For LaPd2As2 (I4/mmm), we ask which share of As replaced by P gives a mean nearest-neighbour distance of 2.716 Å, with a tolerance of 0.008 Å, and answer it with SevenNet-0 runs in SevenNet 0.13.0. Runs can be performed at 0, 25, 50, 75 and 100 %, but not at any intermediate setting.

Our first run is at 50 % and gives 2.602 Å. Too low so far. To see which way to move, we add a run at 0 %, giving 2.715 Å. That result meets the target of 2.716 Å within the tolerance, and we stop after two runs.